At what thickness of a film with (010) faces does SrN6 (Fddd) reach an electron affinity of 1.811 eV, to within 0.020 eV? Calculations with r2SCAN in the unnamed plane-wave code can settle this. For this one, runs can be done at 5.7, 8.6, 11.5 and 14.4 Å and nowhere in between.

Starting at 11.5 Å, the run gives 1.925 eV. Too high, but a single run doesn't show the trend. A second run at 14.4 Å gives 1.969 eV. That step went the wrong way, so the next run is on the other side, at 8.6 Å. It gives 1.820 eV. That meets the target within the tolerance, and the search ends here.